**Searching crystals of three elements for a target band gap**

One at a time, 12 crystals of three elements are calculated with PBE0@PBE in GPAW until one shows a band gap of 1.0 eV, within 0.2 eV. Prior to the calculations, PBEsol was used to relax the crystal structures. For every candidate the mean atomic mass is already known, as listed below.

```
candidate          mean atomic mass (u)
RbBrF6 (R-3)                      34.92
HfSn3S8 (R-3m)                    65.92
PtSnS4 (Imma)                     73.67
Ba2SnO4 (I4/mmm)                  65.34
Ba2AgSb (Heusler)                126.07
Ge2TeSe (R-3m)                    87.96
Ga3AsP2 (P3m1)                    57.67
LiGaTe2 (P-4m2)                   82.97
Si3GeSn2 (I-4m2)                  65.72
K4BeP2 (R-3m)                     32.48
SrZrO3 (P4/mbm)                   45.37
Ba2BeO3 (Cmce)                    55.28
```

For crystals of three elements, earlier results indicate that the band gap is mostly smaller where the mean atomic mass is higher. The search uses this as a guide.

For PtSnS4, the first candidate, the result is 2.3 eV.

With the result above the target, Ge2TeSe is chosen for its higher mean atomic mass of 87.96 u. It gives 0.8 eV.

The crystal thus meets the target within the tolerance, and the search ended.